At which pressure does AlAgTe2 (I-42d) have a minimum direct gap of 1.39 eV, within 0.02 eV? This is determined with LDA calculations in SIESTA. Only the following settings are available for runs: 0, 1.5, 3 and 4.5 GPa.

A first calculation at 0 GPa yields 1.26 eV. The opening run at the end of the available range fell short of the target. With one side excluded, 1.5 GPa is tried next. It gives 1.39 eV. The target is met within the tolerance, which ends the search.